Target electron affinity within a set of films with (100) faces

The task is to find, among 13 films with (100) faces, one with an electron affinity of 3.35 eV within 0.10 eV. The electron affinity is calculated with HSE06@PBE in GPAW, candidate by candidate. Structures come from an earlier relaxation with PBEsol.

Known band gap of the candidates, from earlier calculations:

<table>
<tr><th>candidate</th><th>crystal structure</th><th>film</th><th>band gap (eV)</th></tr>
<tr><td>In2O3(100)</td><td>Pbcn</td><td>15.9 Å</td><td>2.24</td></tr>
<tr><td>Zn3Te2Se(100)</td><td>Imm2</td><td>6.3 Å</td><td>2.48</td></tr>
<tr><td>In2PBr(100)</td><td>Pmn2_1</td><td>6.2 Å</td><td>0.65</td></tr>
<tr><td>Si5Sn(100)</td><td>I-4m2</td><td>5.9 Å, H-capped</td><td>1.73</td></tr>
<tr><td>AlGa2P3(100)</td><td>I-4m2</td><td>3.9 Å</td><td>2.81</td></tr>
<tr><td>ZnSiN2(100)</td><td>Pna2_1</td><td>7.9 Å</td><td>3.46</td></tr>
<tr><td>SiGe(100)</td><td>Imm2</td><td>5.9 Å, H-capped</td><td>2.19</td></tr>
<tr><td>Zn6Te5Se(100)</td><td>C2</td><td>6.4 Å</td><td>2.31</td></tr>
<tr><td>Zn2HgSe3(100)</td><td>Imm2</td><td>8.2 Å</td><td>2.22</td></tr>
<tr><td>Li2CdSiO4(100)</td><td>C2/m</td><td>19.2 Å</td><td>3.14</td></tr>
<tr><td>AlIn2P3(100)</td><td>I-4m2</td><td>4.1 Å</td><td>2.45</td></tr>
<tr><td>RbAuO2(100)</td><td>Cmcm</td><td>4.7 Å</td><td>3.42</td></tr>
<tr><td>MgZnCdO3(100)</td><td>Imm2</td><td>10.0 Å</td><td>2.28</td></tr>
</table>

Among films with (100) faces, a larger band gap has mostly gone with a smaller electron affinity in earlier results, and the choice follows this.

The first candidate is Zn2HgSe3(100), with an electron affinity of 3.97 eV. Above target. The next candidate, Zn3Te2Se(100), has a larger band gap of 2.48 eV and gives 3.41 eV. This crystal fits the target within tolerance, so the search stops here.